Finding the biaxial strain in the (0001) plane at which InP (wurtzite) has the desired maximum zone-centre phonon frequency without LO shift

For InP (wurtzite), the biaxial strain in the (0001) plane is sought at which the maximum zone-centre phonon frequency without LO shift equals 341 cm⁻¹ to within 1 cm⁻¹. The calculations use PET-OMAD-S+D3(BJ) in UPET. The available settings are limited to -2, -1, 0, +1 and +2 %, and no runs can be made at other values.

The first run, at 0 %, gives 337 cm⁻¹. The result falls short of the target. To find which way to go, a further run is made at -1 %, which gives 341 cm⁻¹. The result lies within the tolerance of the target value, so the search is complete after two runs.